### Finding the volume per atom that gives P (fcc) a chosen pressure

For P (fcc), the pressure should reach -6.2 GPa, within 1.0 GPa. The task is to find the volume per atom at which this happens. Each run is an r2SCAN calculation in VASP. The set of possible settings is 12.884, 13.471, 15.814, 16.399 and 28.926 Å³, and no others can be run.

A first run is made at 13.471 Å³. It gives 9.3 GPa. So far the result is too high. Since a smaller volume means a higher pressure, the next setting should be 16.399 Å³. The run with 16.399 Å³ gives -8.3 GPa. I drew a straight line through the last two results. It meets the target at about 16.05 Å³. The nearest setting is 15.814 Å³, which gives -5.9 GPa. This result is within the tolerance of the target. The search ends here.

All runs are collected in the following table. They appear in the order in which they were done.

```
volume per atom (Å³)  pressure (GPa)
13.471                           9.3
16.399                          -8.3
15.814                          -5.9
```